Finding the pressure that gives InAgSi2O6 (I-42m) the band gap we want

For InAgSi2O6 (I-42m), we look for the pressure that brings the band gap to 0.276 eV, within 0.006 eV. Each run uses PBE in GPAW 26.7.0. The settings we can actually compute are 0, 4, 8 and 12 GPa, and that is the full list.

The first run, at 0 GPa, gives 0.230 eV.

Starting at an end of the range, we get a value that is too low. That leaves one direction to search in. 8 GPa comes next and gives 0.311 eV.

The linear estimate from the last two runs puts the target at about 4.5 GPa. So we go to 4 GPa, the nearest setting we have, which gives 0.272 eV.

That falls inside the tolerance around the target, and we are done after three runs.